From a set of 14 crystals of two elements, a crystal with a net spin moment per atom of 1.11 μB is sought, with a tolerance of 0.07 μB. The net spin moment per atom is computed for one candidate at a time using PBE in ABINIT. Earlier calculations provide the volume per atom for every candidate, as summarised in the following table.

```
candidate           volume per atom (Å³)
AgRu (WC type)                    15.818
CoIr (NiAs type)                  12.941
MnZn (CsCl type)                  13.398
VFe (CsCl type)                   12.029
Ti3Nb (Fm-3m)                     17.458
AlCo (NiAs type)                  12.348
MnO (rock salt)                   11.038
HfCo (CsCl type)                  15.664
Co3Ir (Pmm2)                      11.945
CoPd (WC type)                    13.449
FeO (rock salt)                    9.992
NiO (rock salt)                    9.259
CoCu (NiAs type)                  11.443
GaFe3 (Cu3Au type)                12.264
```

The selection of candidates is guided by earlier results for crystals of two elements, in which a larger volume per atom mostly goes with a smaller net spin moment per atom.

1. The first candidate is GaFe3, whose net spin moment per atom comes out as 1.77 μB.
2. Being above the target, this result points to a crystal with a larger volume per atom. CoPd, whose volume per atom is 13.449 Å³, gives 1.14 μB.

This crystal meets the criterion, and no further candidates need to be examined.